To find which of 11 point defects in crystals that contain antimony reaches a maximum gap near the Fermi level of 0.253 eV (within 0.020 eV), I calculated candidates one after the other using r2SCAN+D3(BJ) in VASP 6.6.1.

From calculations done before, the change in volume per atom of each candidate is as follows:

| candidate | crystal structure | defect | change in volume (%) |
|---|---|---|---|
| Bi5SbTe5Se4 | P3m1 | 8.33% I | 2.03 |
| Bi2Sb2Te5Se | Cm | Sn-doped, cell of 30 atoms | −1.19 |
| BiSbTe2S | R3m | Cd-doped, cell of 35 atoms | −1.06 |
| Bi3SbTe6 | R3m | 16.7% As | −6.75 |
| Ga5SbAs4 | R3m | Zn-doped, cell of 30 atoms | −0.46 |
| Sb2Se3 | Pnma | Cl-doped, cell of 40 atoms | 0.51 |
| BiSbTe2Se | Cm | Ge-doped, cell of 30 atoms | −1.91 |
| Bi2Sb4Te9 | P-3m1 | 3.7% As | −1.24 |
| Sb2Te2Se | R-3m | Ge-doped, cell of 35 atoms | −1.26 |
| Sb4Se3S3 | Pm | 16.7% As | −0.41 |
| BiSb3Te6 | R3m | P-doped, cell of 30 atoms | −2.57 |

To choose, I relied on what earlier results show for point defects in crystals that contain antimony: where the change in volume per atom is larger, the maximum gap near the Fermi level is mostly larger too. Starting with Cl-doped Sb2Se3, I got a maximum gap near the Fermi level of 0.827 eV. That is too high, so the next candidate needed a smaller change in volume per atom: Bi3SbTe6 with 16.7% As, with −6.75 %. It gave 0.252 eV. That matches the target of 0.253 eV, so the search among the crystals ended here after two runs.